Runs with PBE in the unnamed plane-wave code determine at which biaxial strain in the (0001) plane the density of FeCuC2O6 (R-3) comes to 4.085 g/cm³, within 0.005 g/cm³. Calculations can be run at -2.25, -1.5, -0.75 and 0 % only.

The first run, at 0 %, gives 4.052 g/cm³. The value so far is too low. Since stretching a crystal usually lowers its density, the next run uses -0.75 %, which gives 4.082 g/cm³. This meets the target within the tolerance. The search ends after two runs.